**Target longitudinal speed of sound among crystals of three elements**

This record asks which of 10 crystals of three elements has a longitudinal speed of sound of 4.072 km/s, to within 0.100 km/s. The longitudinal speed of sound is calculated for one candidate at a time with PBEsol in GPAW.

Values of volume per atom from earlier calculations are listed for every candidate below.

```
candidate,volume per atom (Å³)
SiGe2Pb (P-4m2),25.9
Sr2AsBr (R-3m),32.1
LaYO3 (P3m1),14.6
B3SbAs2 (I-4m2),14.9
Sn3Se2S (Immm),25.3
CsGeCl3 (R3m),28.9
Zn2SeS (P3m1),20.8
SnPb3Se4 (Cmmm),27.7
TaNbP2 (Imm2),15.5
Li9Bi2Sb (Immm),18.1
```

The choice was guided by earlier results for crystals of three elements: where the volume per atom is larger, the longitudinal speed of sound is mostly lower. LaYO3 is calculated first and gives 5.453 km/s. To bring the value down, a candidate with a larger volume per atom is needed. Zn2SeS, whose volume per atom is 20.8 Å³, gives 4.813 km/s. Taking the last two results as points on a straight line places the target at a volume per atom near 28.0 Å³. With 27.7 Å³, SnPb3Se4 is the nearest remaining candidate. It gives 3.462 km/s. On a linear estimate the target corresponds to a volume per atom of about 24.6 Å³. Among those left, Sn3Se2S lies closest with 25.3 Å³. Its result is 4.098 km/s. This crystal is therefore the one sought, and the search ends here.